**Searching crystals that contain molybdenum for a target mean nearest-neighbour distance**

The aim is to find, among 9 crystals that contain molybdenum, a crystal whose mean nearest-neighbour distance comes to 2.52 Å within 0.01 Å. The mean nearest-neighbour distance of one candidate at a time is calculated with r2SCAN+D3(BJ)-ATM+SOC in the unnamed code.

Each candidate's mean atomic mass was already known, and these values are collected below.

```
candidate         mean atomic mass (u)
MoS2 (P6_3/mmc)                  53.36
MoSe2 (P6_3/mmc)                 84.63
MoTeS (P6_3mc)                   85.20
ZrHfMo4 (F-43m)                 108.92
MoSO (P4/nmm)                    48.00
MoSn3S8 (P-6m2)                  59.05
W3MoS8 (P-6m2)                   75.33
MoSeS (P-3m1)                    68.99
MoSeS (P-6m2)                    68.99
```

For crystals that contain molybdenum, earlier results show that the mean atomic mass and the mean nearest-neighbour distance mostly rise together, with a higher mean atomic mass usually meaning a larger mean nearest-neighbour distance. This pattern guided which candidates were tried.

The search starts with MoSeS (P-3m1), whose mean nearest-neighbour distance comes out at 2.47 Å. Since the value lies below the target, the search moves to a higher mean atomic mass and takes W3MoS8 (75.33 u), which yields 2.40 Å. With W3MoS8, the result moved the wrong way despite the rule of thumb, so other factors besides the mean atomic mass play a part. The search is continued. To bring the value up, the search turns to MoTeS, which has a higher mean atomic mass of 85.20 u. Its result is 2.52 Å. This crystal is the one that was looked for, and the search stopped here.